The question for this part of the work was at what pressure the volume per atom of HfSi3C4 (P3m1) comes to 11.693 Å³, within 0.020 Å³. We answered it with SevenNet-l3i5 calculations in SevenNet. The set of settings we were able to run comprises 0, 1.5, 3 and 6 GPa and nothing else.

The search opened with a run at 0 GPa, which gave 11.874 Å³.
Since pressure lowers the volume per atom, and the value found so far was too high, the search shifted to 3 GPa, where the result was 11.686 Å³.
The result matches the target of 11.693 Å³ within the tolerance, and with two runs made the search was finished.